The aim is to find the biaxial strain in the (010) plane that brings the net spin moment per atom of Fe2NiPt (Pmmm) to 1.650 μB, to within 0.004 μB. Calculations use PBEsol in VASP. Runs can only be done at 0, +1.5, +3 and +4.5 %.

The first run, at +4.5 %, gives 1.669 μB. Because the first run already sat at one end of the range and came out too high, the search can only move to one side. With +1.5 %, the result is 1.608 μB. Linearly, the last two runs point to about +3.6 %. Running at +3 %, the nearest available, yields 1.648 μB. Since this falls within the tolerance, no further run is needed.